Finding the strain along [100] under uniaxial stress at which Ga2InSb2As (Cm) has the desired mean nearest-neighbour distance

Runs with PBEsol in VASP 6.6.1 were used to locate the strain along [100] under uniaxial stress at which the mean nearest-neighbour distance of Ga2InSb2As (Cm) equals 2.5775 Å to within 0.0007 Å. Calculations can only be done at 0, +0.8, +1.6 and +2.4 %.

The first run, at 0 %, gives 2.5644 Å.
So far the value is too low. The next setting follows from the fact that stretching a crystal usually moves its atoms apart, which points to +1.6 %. Its result is 2.5731 Å.
A linear estimate from the last two points puts the target near +2.41 %. The closest setting that can be run is +2.4 %, and it gives 2.5777 Å.
The value is acceptably close to 2.5775 Å, so no further runs are needed.

The runs from the description above, listed in the order they were done:

```
strain (%)  mean nearest-neighbour distance (Å)
0                                        2.5644
1.6                                      2.5731
2.4                                      2.5777
```